We sought the biaxial strain in the (001) plane at which the minimum direct gap of MgZr2O5 (Cmcm) reaches 4.48 eV, within 0.01 eV, using PBEsol calculations in Quantum ESPRESSO 7.5. Within this study, runs can be made at -1.5, -0.75, 0, +0.75 and +1.5 % and at no other setting.

Our initial setting of +0.75 % gives 4.41 eV. The value falls short of the target, and with a single run the direction is unknown. At 0 %, a second calculation gives 4.44 eV. The linear estimate from the last two runs is about -1.00 %. Choosing the nearest setting, -0.75 %, gives 4.46 eV. At -1.5 %, the setting closest to the linear estimate of -1.50 %, the result is 4.48 eV. The result agrees with the target of 4.48 eV within the tolerance, so the search stopped here.